The aim is to find the uniaxial strain along z at which KTaO3 (cubic perovskite) has a minimum direct gap of 2.68 eV to within 0.01 eV. Each run is a PBEsol calculation in the unnamed code. Only 0, +0.6, +1.2, +2.4 and +3 % can be used as settings for the runs.

The search begins at 0 %, with a result of 2.75 eV. Since the first run, at the extreme setting, came out too high, the search can only move in one direction. +0.6 % comes next and gives 2.73 eV. A straight line through the last two runs reaches the target at about +2.10 %. The nearest available setting is +2.4 %, which gives 2.68 eV. This is within the tolerance, so the search ends after three runs.